At which biaxial strain in the (0001) plane does Ti2SiGe (P-6m2) have a Fermi velocity of 2.887 ×10⁵ m/s, within 0.020 ×10⁵ m/s? The calculations below, done with LDA in FLEUR MaX-R8.1, answer this. These values rest on structures relaxed with PBEsol. The available settings for runs are -2.4, -1.6, -0.8 and 0 %, and no others.

Run one, at 0 %: 2.970 ×10⁵ m/s. With the first run at the limit of the range giving a value that was too high, every remaining setting lies on one side of it. Next in line was -0.8 %, which gave 2.884 ×10⁵ m/s. This lies within the tolerance of the target, which ends the search.